**Finding the biaxial strain in the (001) plane that gives Ga2TeS (Ima2) a chosen in-plane stress**

At which biaxial strain in the (001) plane does the in-plane stress of Ga2TeS (Ima2) reach -0.321 GPa, within 0.050 GPa? We answer this with PET-OMat-S calculations in UPET. The calculations cover only the settings -1.5, -0.75, +0.75 and +1.5 %.

At +1.5 %, the starting point, the calculation yields 0.481 GPa. The value so far is too high. Since more stretching needs more tensile stress, the next run moves to +0.75 %, which gives 0.185 GPa. A straight line through the two latest runs meets the target near -0.53 %. The closest setting on offer is -0.75 %. It returns -0.346 GPa. This meets the target -0.321 GPa within the tolerance and ends the search after three runs.